One candidate at a time, PET-OMat-S runs in UPET 0.3.1 look for a crystal among 10 crystals that contain germanium with a Young's modulus of 262.5 GPa, within 7.0 GPa. Each candidate's volume per atom, taken from earlier calculations:

| candidate | structure | volume per atom (Å³) |
|---|---|---|
| RuGe2 | fluorite | 17.48 |
| HfMn6Ge2Sn4 | P6/mmm | 16.14 |
| NiRu3Si3Ge | Pm | 13.66 |
| Mg2SiGeO6 | R3 | 9.57 |
| Zr10Ge7 | P-31m | 19.67 |
| Si2Ge3Sn5 | R3m | 29.32 |
| Si4Ge6SnPb | P1 | 24.75 |
| Pd5PtSi2Ge | Amm2 | 14.96 |
| Si2Ge3C | P3m1 | 18.59 |
| GdHf2Ge2 | I4/mmm | 21.79 |

Since a larger volume per atom has mostly meant a lower Young's modulus for crystals that contain germanium in earlier results, the next candidate is picked by its volume per atom. First up is NiRu3Si3Ge, at 240.0 GPa. Since the result falls short of the target, the next candidate is chosen with a smaller volume per atom. This is Mg2SiGeO6, with a volume per atom of 9.57 Å³, and its calculation yields 259.4 GPa. With this result the search has found its crystal, after two runs.